The question in this part is which of 9 crystals of two elements has a volume per atom of 34.2 Å³, within 1.0 Å³, where the volume per atom is calculated for one candidate at a time with PBE in VASP. Since the mean atomic mass is already available for every candidate, it is given in the following table.

| candidate | mean atomic mass (u) |
|---|---|
| Si3B5 (C2) | 17.3 |
| BiS4 (Im-3m) | 67.4 |
| FeO (I4/mmm) | 35.9 |
| Ba3C (Cu3Au type) | 106.0 |
| NaRu (zinc blende) | 62.0 |
| Au2Br (P6/mmm) | 157.9 |
| CdC6 (Pm-3m) | 26.4 |
| HfC2 (fluorite) | 67.5 |
| BeTe (P4_2/mbc) | 68.3 |

Since earlier results for crystals of two elements show that a higher mean atomic mass generally comes with a larger volume per atom, this was used as a guide in the search.

The first calculation was done for NaRu, and the result is 28.9 Å³.

The result is too low, which points to a higher mean atomic mass. The next candidate is therefore BeTe, with a mean atomic mass of 68.3 u, and it gives 34.7 Å³.

As this falls within the allowed deviation from 34.2 Å³, this crystal is the one that was sought, and the search stopped here.